Our goal here is a lattice parameter a of 16.729 Å for Ga3Te2Se (Cm), within 0.008 Å. We vary the share of Te replaced by As and calculate each setting with MACE-MPA-0+D3(BJ) in MACE. Here the calculations cover 0, 8.33, 12.5 and 25 % and no other settings.

We begin with 8.33 %, which gives 16.763 Å. We're above the target, but with a single run we can't tell which direction helps. So we run at 25 % and get 16.893 Å. A straight line through the last two runs hits the target at about 4.0 %. The nearest setting we can use is 0 %, and it gives 16.728 Å. Close enough: the result sits within the tolerance, so the search ends here.